The task is to find, among 13 crystals of space group Cm, a crystal whose volume per atom is 26.579 Å³, within 0.600 Å³. Each candidate is calculated in turn with PBEsol as implemented in the unnamed plane-wave code. For all candidates, the mean atomic mass is known in advance, as given in the following table.

| candidate | mean atomic mass (u) |
|---|---|
| V2Mo2Si7Ge | 47 |
| B2AsP | 32 |
| NiCu2Ir | 95 |
| Al3GaGeSb2Te | 74 |
| TiN | 31 |
| SiGe4C7 | 34 |
| ZrHfGe2O8 | 45 |
| Ga3SbAsP | 73 |
| ZrHfSi2O8 | 38 |
| AlGaIn4As6 | 84 |
| Cd2TeSe | 108 |
| Hf3Ta3BC5 | 96 |
| Ga4Bi2AsP | 100 |

Earlier results for crystals of space group Cm show a tendency for the volume per atom to be larger when the mean atomic mass is higher. This is used to guide the selection. For Hf3Ta3BC5, the first candidate, the volume per atom comes out as 11.693 Å³. This is too low, so a crystal with a higher mean atomic mass comes next: Cd2TeSe, whose mean atomic mass is 108 u. It gives 31.034 Å³. From the last two results, a linear estimate suggests a mean atomic mass of about 105 u. We therefore calculate Ga4Bi2AsP, whose mean atomic mass of 100 u is the closest left, and obtain 26.293 Å³. This crystal matches the target of 26.579 Å³ within the tolerance and is the one that was looked for.